To pin down the pressure at which SnPb6S7 (R-3m) had a mean nearest-neighbour distance of 2.9290 Å, within 0.0030 Å, a series of PBE runs was made in SIESTA 5.4.2. Only a fixed set of settings was available for the simulations: 0, 1.5, 3 and 4.5 GPa.

The initial run was made at 0 GPa and gave 2.9998 Å. The value so far was too high. Since pressure usually brings the atoms closer together, the next run used 3 GPa, which gave 2.9509 Å.

Drawing a straight line through the two latest results suggested about 4.3 GPa. The nearest setting, 4.5 GPa, gave 2.9298 Å. That settled it. The result lay within the tolerance, and three runs had been enough.